## Finding the share of Ni replaced by Pd that gives FeNiPt (Cm) the maximum atomic spin moment we want

This example shows how to search for the share of Ni replaced by Pd that brings the maximum atomic spin moment of FeNiPt (Cm) to 3.006 μB, within 0.007 μB. Each run is a PBE calculation in VASP. We are limited to a fixed set of settings here, namely 0, 25, 50, 75 and 100 %, so no other values can be chosen.

A first run at 100 % returns 3.137 μB. Our first run sat at one end of the range of settings, and the value it gave was too high. The only way forward is towards the other end, so we try 75 % next and obtain 3.073 μB. The last two runs define a straight line, which crosses the target near 49 %. The closest setting on offer is 50 %. It gives 3.025 μB. We moved in the right direction, but not by enough. The next run is further on, at 25 %, and gives 2.990 μB. No setting meets the tolerance. The target of 3.006 μB falls between the results for 25 % and 50 %, which are next to each other in the list of settings. Of these, 25 % comes closest, giving 2.990 μB. Drawing a straight line between the two results suggests the target would be reached at roughly 36 %.